Target: a mean nearest-neighbour distance of 2.74 Å, within 0.03 Å. Candidates: 11 crystals of four elements. Method: PBE in CP2K, one crystal per run. The table below gives the known mean atomic mass of each candidate.

```
candidate	mean atomic mass (u)
Ti2VMoSi8 (C222)	38.94
AlGaAsN (P3m1)	46.41
HfZnCu2Se4 (I-4)	85.86
PtIrWMo (Pmm2)	166.77
MnHg5Te4Se2 (Cm)	143.85
Lu3NiPt2Bi3 (Imm2)	177.86
SrCaTi2O6 (Imm2)	31.94
HfAg2MoO6 (R-3)	58.62
CoRuWMo (Pmmm)	109.95
Al4Sb2AsP (Pmm2)	57.17
LuYAl2O6 (R32)	41.38
```

In earlier results for crystals of four elements, candidates with a higher mean atomic mass mostly showed a larger mean nearest-neighbour distance. That trend guides the selection here.

First up is Al4Sb2AsP, with a calculated mean nearest-neighbour distance of 2.51 Å.

Too low. We move to a crystal with a higher mean atomic mass, namely HfZnCu2Se4 (85.86 u), which gives 2.48 Å.

The rule of thumb failed for HfZnCu2Se4, whose result moved away from the target. Mean atomic mass is only part of the picture, and the search goes on. To bring the value up toward the target, we try a higher mean atomic mass. MnHg5Te4Se2, at 143.85 u, gives 2.72 Å.

This crystal meets the target of 2.74 Å within the tolerance, so it is the one we were looking for, found after three runs.